### Setting the minimum optical phonon frequency of Mg (hcp) by varying the biaxial strain in the (0001) plane

Which biaxial strain in the (0001) plane gives Mg (hcp) a minimum optical phonon frequency of 145.26 cm⁻¹, within 2.00 cm⁻¹? We address this with EAM calculations in LAMMPS 22 Jul 2025. Calculations are available only at 0, +1, +2 and +3 %.

The first run, at 0 %, gives 131.42 cm⁻¹. Starting from the end of the range gives a value that falls short of the target. All remaining settings lie on one side. The next choice is +2 %, giving 156.62 cm⁻¹. A linear estimate places the target near +1.1 %. The closest available setting is +1 %. The run gives 144.53 cm⁻¹. With this result inside the tolerance, the search stops.